### Searching crystals of space group Ima2 for a wanted minimum direct gap

The search covers 10 crystals of space group Ima2. Target: a minimum direct gap of 0.993 eV, within 0.200 eV. Each run is one PBEsol calculation in GPAW 26.7.0 for one candidate.

Each candidate's mean nearest-neighbour distance has been calculated before. The values are listed below.

```
candidate	mean nearest-neighbour distance (Å)
TlHClF	1.697
CsHClF	1.754
SiO2	1.625
PtSnSeS3	2.433
GeSnN2	1.961
Al3GaSbAs3	2.486
CO2	1.385
Na3AlSiSe	2.729
KHClF	1.659
Na3AlSeC	2.429
```

Among crystals of space group Ima2, earlier results link mean nearest-neighbour distance and minimum direct gap: those with a larger mean nearest-neighbour distance mostly have a smaller minimum direct gap. This helps us pick.

For TlHClF, the first candidate, the minimum direct gap is 2.643 eV. This is too high. So the next crystal should have a larger mean nearest-neighbour distance. We take GeSnN2, with mean nearest-neighbour distance 1.961 Å. It gives 1.437 eV. The result is above the target. Next: a crystal with a larger mean nearest-neighbour distance, namely Na3AlSeC (2.429 Å). Result: 0.938 eV. That matches the target. The search stops here.